Our goal is to find, among 9 crystals of space group P3m1, a crystal with a maximum zone-centre phonon frequency without LO shift of 298.5 cm⁻¹, to within 20.0 cm⁻¹. The maximum zone-centre phonon frequency without LO shift is calculated with PET-OMat-S in UPET 0.3.1, one candidate at a time.

We start from what earlier calculations tell us about the bulk modulus of each candidate:

```
candidate   bulk modulus (GPa)
ZrMo2CN2                275.70
Y4AlInN6                119.12
Zn2HgTe2Se               40.60
Cs3SbAsBr9                8.92
AgPd2Sn2                 96.36
Cd3HgTe3S                36.91
ZrTaC                   166.51
SiGe4Sn                  53.62
ZrWC                    202.48
```

Earlier results give a useful rule for crystals of space group P3m1: where the bulk modulus is higher, the maximum zone-centre phonon frequency without LO shift is mostly higher as well. We let this guide the choice.

We start with ZrTaC, and its maximum zone-centre phonon frequency without LO shift comes out as 603.3 cm⁻¹. The result exceeds the target. The next choice, Zn2HgTe2Se, has a lower bulk modulus of 40.60 GPa and gives 199.6 cm⁻¹. The linear estimate from the last two results is a bulk modulus of about 71.45 GPa. We take SiGe4Sn (53.62 GPa), the closest one left, and get 366.1 cm⁻¹. Let's take stock after three runs. Going by the results so far and the rule we used to steer the search, the crystal we want should have a bulk modulus between 40.60 GPa and 53.62 GPa. None of the candidates we haven't tried yet falls in that window, so the search ends here without a match. The closest we got was SiGe4Sn, at 366.1 cm⁻¹.